**Search over the strain along [110] under uniaxial stress for a specified volume per atom in ZnIn2O4 (spinel)**

At what strain along [110] under uniaxial stress does the volume per atom of ZnIn2O4 (spinel) reach 12.675 Å³, to within 0.009 Å³? This is answered with a series of PET-OMAD-S calculations in UPET. No intermediate settings are available, as runs are limited to -2, -1, 0, +1 and +2 %.

At 0 %, the initial run yields 12.712 Å³. At this point the result is too high. It is known that stretching a crystal usually gives it more volume, so the search moves to −1 %, obtaining 12.669 Å³.

With this value inside the tolerance, the workflow finishes. By interpolation, the setting giving exactly 12.675 Å³ is about −0.86 %.